The strain normal to the plane of KMgAs (P4/nmm) as a function of biaxial strain in the (100) plane: locating the target

This part of the work searches over biaxial strain in the (100) plane for KMgAs (P4/nmm) until its strain normal to the plane matches -0.976 % to within 0.100 %, using PW91 calculations in SIESTA 5.4.2. The available settings are -3, -1.5, +1.5 and +3 %, and nothing in between can be run.

At -3 %, the starting point, the result is 1.186 %. Our current value is too high, and a crystal that is stretched in a plane usually gets thinner across it. That tells us which side to search, so the next setting was -1.5 %, giving 0.579 %. From the last two points, a straight line hits the target at roughly +2.3 %. The closest setting on offer is +3 %, with a result of -0.961 %. We are now within the tolerance of the target, so no further runs are needed. In total the search took three runs.